BaTe (rock salt): finding the right share of Ba replaced by Sr for a target density

What share of Ba replaced by Sr puts the density of BaTe (rock salt) at 5.335 g/cm³? Within 0.010 g/cm³ is good enough. We try settings one by one with LDA in GPAW 26.7.0. Runs are possible at 0, 25, 50, 75 and 100 %. That's the full list.

Start with 50 %. It comes out at 5.259 g/cm³. The value is too low. To see which way it moves, we need a second run. At 100 % it's 5.144 g/cm³. Draw a straight line through the last two runs. It hits the target at about 17 %. The nearest setting we can use is 25 %. There we get 5.332 g/cm³. This one is within the tolerance. So we are finished. It took three runs.